### Finding the biaxial strain in the (0001) plane that gives Bi6TeSe5 (P3m1) a chosen volume per atom

At what biaxial strain in the (0001) plane does the volume per atom of Bi6TeSe5 (P3m1) come to 29.564 Å³, within 0.040 Å³? I answered this with PBE+D3(BJ) calculations in VASP 6.6.1. For this part of the report, the only settings that could be modelled were -1, 0, +1 and +2 %.

Starting at 0 % gives a value of 29.843 Å³.

It is known that stretching a crystal usually gives it more volume. As the result up to this point was too high, this pointed towards -1 %, which gave 29.589 Å³. This is within the tolerance, so the search ended here.